Setting the biaxial strain in the (001) plane to obtain a given volume per atom for ZrPtGe (half-Heusler)

To find where the volume per atom of ZrPtGe (half-Heusler) equals 19.40 Å³ within 0.04 Å³, we vary the biaxial strain in the (001) plane and calculate each setting with PET-OMat-S in UPET. We compute this quantity only at -4.5, -3, -1.5 and 0 %.

The first run, at 0 %, gives 19.90 Å³. Because stretching a crystal usually gives it more volume and the present value is too high, we choose -3 % as the next setting. It gives 19.40 Å³. This run satisfies the tolerance and completes the search.